At what shear strain between [100] and [010] does the minimum direct gap of AlGa3P4 (Pmm2) come to 1.61 eV, within 0.01 eV? To find out, we ran PBE calculations in FLEUR MaX-R8.1 at several settings. The geometries were taken from an earlier relaxation with PBEsol. Runs are only possible at the following settings: 0, +1.12, +2.25 and +3.38 %.

A first run at 0 % comes out at 1.63 eV. The first run used the setting at the very end of the range, and its result came out too high. That leaves only the settings on one side of it, so the next run used +2.25 %, which gave 1.57 eV. Fitting a straight line through the two most recent results gives about +0.7 %, and the nearest setting, +1.12 %, yields 1.60 eV. That meets the target: at +1.12 % the value is 1.60 eV, after three runs in total.